Using PBE in VASP, we look for the strain along [100] under uniaxial stress that brings the static permittivity of SiGeO4 (Cmmm) to 13.03, allowing a tolerance of 0.06. It should be kept in mind that the calculations were restricted to -2, -1, 0, +1 and +2 %.

The first run, at 0 %, gives 13.41. This is too high, and a single run does not show which way to go, so a second run is made at +2 %. It gives 14.51. A linear estimate from the last two results places the target near -0.7 %. We therefore run at -1 %, the closest available setting, and obtain 13.15. The last step went in the right direction but not far enough, so the next run goes further, to -2 %. It gives 13.00. That result is close enough to the target, so no further runs are needed. In total the search took four runs.